# Screening crystals of space group Cm by formation energy

This search looks for a formation energy of -0.77 eV/atom, within 0.03 eV/atom, among 10 crystals of space group Cm. Each candidate is calculated in turn with PBE+D3(BJ) in VASP 6.6.1.

The following table lists the volume per atom of every candidate from earlier calculations.

| candidate | volume per atom (Å³) |
|---|---|
| NbMoO4 | 11.8 |
| Al4Te2SeS | 26.7 |
| InSbTe2Se | 29.4 |
| Bi3SbTe3Se2S | 30.1 |
| Mo2Se3S | 19.1 |
| NbMoS4 | 17.6 |
| In3Sb3Te4SeS4 | 26.7 |
| TaNbPdS6 | 18.6 |
| NbMoSe4 | 20.1 |
| Sb2As2Te3S3 | 25.3 |

Previous results on crystals of space group Cm indicate that the formation energy is mostly higher where the volume per atom is larger. The search relies on this trend.

1. The first candidate is InSbTe2Se. Its formation energy comes out as -0.23 eV/atom.
2. The result is too high. We therefore pick a crystal with a smaller volume per atom: Al4Te2SeS, at 26.7 Å³. It gives -0.51 eV/atom.
3. The last two results define a straight line. It meets the target at a volume per atom of roughly 24.2 Å³. We take Sb2As2Te3S3 (25.3 Å³), the nearest candidate left, and obtain -0.12 eV/atom.
4. Sb2As2Te3S3 departs from the expected trend. Its result lies further from the target. Other factors besides the volume per atom must matter. Since the value is above the target, we try TaNbPdS6, with a smaller volume per atom of 18.6 Å³. This gives -0.94 eV/atom.
5. We draw a straight line through the last two results. It places the target near a volume per atom of 20.0 Å³. The nearest remaining candidate, NbMoSe4 at 20.1 Å³, gives -0.76 eV/atom.

The search is complete after five runs, as this crystal meets the target within the tolerance.